The aim is to find the biaxial strain in the (0001) plane at which NaCNO (R3m) has an elastic constant C33 of 90.67 GPa (within 0.80 GPa), using PBEsol calculations carried out with Quantum ESPRESSO. At -1, 0, +1 and +2 %, and at no other setting, runs could be performed.

A value of 85.36 GPa is obtained in the first run, at +1 %.

A second run at 0 % is needed, since the first value lies below the target and says nothing about the direction. It returns 90.75 GPa. That is close enough to 90.67 GPa, and the search concludes after two runs.